This search goes through 10 elemental crystals to find one with a maximum zone-centre phonon frequency without LO shift of 519 cm⁻¹, within 10 cm⁻¹. The maximum zone-centre phonon frequency without LO shift is calculated with Tersoff in LAMMPS, one candidate at a time.

Since the bulk modulus of each candidate was calculated earlier, we can list it right away:

```
candidate,structure,bulk modulus (GPa)
Si,P6_3/mmc,97.81
Ge,diamond,75.85
Si,R-3,91.18
Si,Cmcm,83.32
Ge,I4/mmm,68.46
Ge,P4_32_12,33.26
Ge,Cmcm,62.63
Si,diamond,97.78
Ge,P6_3/mmc,75.79
Si,I4/mmm,89.14
```

Here a trend helps: among elemental crystals, a higher bulk modulus mostly goes with a higher maximum zone-centre phonon frequency without LO shift, according to earlier results. This guides which candidate to try next.

First on the list is Ge (P6_3/mmc), which gives a maximum zone-centre phonon frequency without LO shift of 330 cm⁻¹.

That falls short, so the next candidate is Si (diamond), with a higher bulk modulus of 97.78 GPa. Its result is 536 cm⁻¹.

The value lies above the target. A crystal with a lower bulk modulus is therefore next: Si (R-3), whose bulk modulus is 91.18 GPa. It gives 517 cm⁻¹.

Here we have found the crystal we wanted, after three runs.